# Locating the biaxial strain in the (0001) plane at which S (P3_221) attains a prescribed volume per atom

The question here is at which biaxial strain in the (0001) plane the volume per atom of S (P3_221) reaches 24.51 Å³, within 0.05 Å³, and calculations with r2SCAN+D4 in VASP 6.6.1 are used to answer it. At our disposal are runs at the settings -0.75, 0, +0.75 and +1.5 % and at no others, and it is within this set that the answer has to be found.

The search opens with a run at 0 %, which gives 24.14 Å³. It is known that stretching a crystal usually gives it more volume. With the current value too low, this fixes the side on which the search must continue, and the run with +1.5 % returned 24.85 Å³. A linear estimate from the last two results places the target at about +0.78 %, so the next run is made at +0.75 %, the closest setting available, and gives 24.50 Å³. That meets the target. The setting sought is +0.75 %, with a result of 24.50 Å³, found in three runs.

A complete record of the runs, listed in the order of their execution, is given in the table below.

\begin{tabular}{lr}
\hline
strain (\%) & volume per atom (Å³) \\
\hline
0 & 24.14 \\
1.5 & 24.85 \\
0.75 & 24.50 \\
\hline
\end{tabular}